I look among 15 crystals that contain phosphorus for one with a maximum zone-centre phonon frequency without LO shift of 671 cm⁻¹, to within 20 cm⁻¹. Each candidate is calculated in turn with LDA in Quantum ESPRESSO.

From earlier calculations I already have the bulk modulus of each candidate:

```json
[
  {"candidate": "OsP2", "structure": "Pnnm", "bulk modulus (GPa)": 234.53},
  {"candidate": "Al3As2P", "structure": "Imm2", "bulk modulus (GPa)": 80.26},
  {"candidate": "InP", "structure": "wurtzite", "bulk modulus (GPa)": 71.50},
  {"candidate": "MgBe2P2", "structure": "P-3m1", "bulk modulus (GPa)": 97.52},
  {"candidate": "RuP2", "structure": "Pnnm", "bulk modulus (GPa)": 215.85},
  {"candidate": "Al2AsP", "structure": "I-42d", "bulk modulus (GPa)": 82.69},
  {"candidate": "In3AsP2", "structure": "I-4m2", "bulk modulus (GPa)": 67.64},
  {"candidate": "AlGaPN", "structure": "P3m1", "bulk modulus (GPa)": 123.97},
  {"candidate": "AlP", "structure": "zinc blende", "bulk modulus (GPa)": 90.03},
  {"candidate": "AlP", "structure": "wurtzite", "bulk modulus (GPa)": 89.99},
  {"candidate": "Al3AsP2", "structure": "P3m1", "bulk modulus (GPa)": 84.92},
  {"candidate": "NbP", "structure": "I4_1md", "bulk modulus (GPa)": 209.86},
  {"candidate": "B2PN", "structure": "P-6m2", "bulk modulus (GPa)": 98.17},
  {"candidate": "GaBP2", "structure": "P-4m2", "bulk modulus (GPa)": 123.55},
  {"candidate": "Al3P2N", "structure": "P3m1", "bulk modulus (GPa)": 106.72}
]
```

Among crystals that contain phosphorus, a higher bulk modulus has mostly gone with a higher maximum zone-centre phonon frequency without LO shift in earlier results, so I let the bulk modulus guide my choice. First candidate: AlP (wurtzite). Its maximum zone-centre phonon frequency without LO shift comes out as 440 cm⁻¹. Since the value is too low, I pick AlGaPN, whose bulk modulus is higher at 123.97 GPa. Result: 714 cm⁻¹. A straight line through the last two results puts the target at a bulk modulus of about 118.64 GPa. Of the candidates left, GaBP2 is nearest (123.55 GPa), and it gives 684 cm⁻¹. That is the one. I stop here.